This section finds the strain along [110] under uniaxial stress that gives GeO2 (rutile) a minimum direct gap of 1.142 eV. The tolerance is 0.005 eV. LDA calculations in ABINIT 10.8.3 are used. The crystal structures were relaxed beforehand with PBE. The choice of setting is limited to -0.75, 0, +0.75 and +1.5 %.

First run: +1.5 %, giving 1.048 eV.

The first run was at an end of the available range, and the result came out too low. This leaves settings on one side only. The next choice is +0.75 %, which gives 1.076 eV.

From a straight line through the last two points, the target lies at about −1.02 %. The run at −0.75 % gives 1.142 eV.

This lies within the tolerance. The search stops here, after three runs.